Here is the search for a density of 9.17 g/cm³, within 0.30 g/cm³, among 10 crystals of space group P2_1/c that contain oxygen. Each candidate was calculated in turn with PBE in VASP.

Below is the mean atomic mass of each candidate, which was known beforehand.

| candidate | mean atomic mass (u) |
|---|---|
| Na2CuC2O6 | 20.87 |
| HfSiO4 | 45.10 |
| La2ScInO6 | 53.36 |
| TaNO | 70.32 |
| Na2CuSi2O6 | 23.79 |
| CaCdC2O6 | 27.25 |
| LuTaO4 | 69.99 |
| Sr2ZrHfO6 | 54.09 |
| Ba2Sb2O5 | 66.46 |
| Na2CuGe2O6 | 31.89 |

Among crystals of space group P2_1/c that contain oxygen, a higher mean atomic mass has mostly gone with a higher density in earlier results. That steered which candidate I picked next.

Starting with HfSiO4, I got a density of 7.35 g/cm³.

Too low, so I picked Sr2ZrHfO6, whose mean atomic mass of 54.09 u is higher. Its result was 6.41 g/cm³.

With Sr2ZrHfO6, the value went the wrong way despite the rule of thumb. The mean atomic mass evidently isn't the whole story. Since the result was too low, I moved to a crystal with a higher mean atomic mass, TaNO (70.32 u), and got 10.72 g/cm³.

The last two results, joined by a straight line, point to a mean atomic mass of about 64.48 u. Among those left, Ba2Sb2O5 is closest with 66.46 u. Its result was 5.97 g/cm³.

Drawing a straight line through the last two points suggests a mean atomic mass of roughly 69.06 u. The closest remaining candidate is LuTaO4, at 69.99 u, which gave 9.22 g/cm³.

That matches the target of 9.17 g/cm³, so the search among the crystals ended here after five runs.